Setting the mean nearest-neighbour distance of Rb4CuPBr3 (P-6m2) with the pressure: a worked example

The target is a mean nearest-neighbour distance of 3.1032 Å for Rb4CuPBr3 (P-6m2). A deviation of up to 0.0050 Å is acceptable. We change the pressure and calculate with RPBE in SIESTA 5.4.2. Keep in mind that only a few settings are available. They are 0, 0.5, 1 and 2 GPa.

First we try 0 GPa. We obtain 3.1622 Å. The current value is too high. Here the physics helps, since pressure usually brings the atoms closer together. The next setting is therefore 1 GPa. It gives 3.1021 Å.

This value lies within the tolerance. The search ends after two runs. For a finer answer, interpolate between the runs. This gives about 0.982 GPa for exactly 3.1032 Å.